Calculations with rVV10 in the unnamed code were used to find, among 9 crystals that contain oxygen, one whose density is 10.495 g/cm³, within 0.200 g/cm³. One candidate was calculated at a time.

The following table lists the mean atomic mass of each candidate, as already known:

| candidate | structure | mean atomic mass (u) |
|---|---|---|
| H8C13O | P2/c | 8.2 |
| MoO3 | Pnma | 36.0 |
| MgZnSn2O4 | P4/nmm | 48.9 |
| HgPb3O4 | P4/mmm | 110.8 |
| HfCdGe2O5 | P3m1 | 57.4 |
| AuO2 | Fd-3m | 76.3 |
| H15C14SO | P-1 | 7.5 |
| PdPtTe4O10 | P-1 | 60.7 |
| SrCdO2 | P4/mmm | 58.0 |

Earlier results for crystals that contain oxygen show that those with a higher mean atomic mass mostly have a higher density, and this was used to guide the choice of candidates.

1. The search was started with SrCdO2, which gave 6.179 g/cm³.
2. To bring the result up, HgPb3O4 was taken next, as its mean atomic mass of 110.8 u is higher. It gave 10.386 g/cm³.

This crystal is therefore the one that was looked for, and the search was ended there.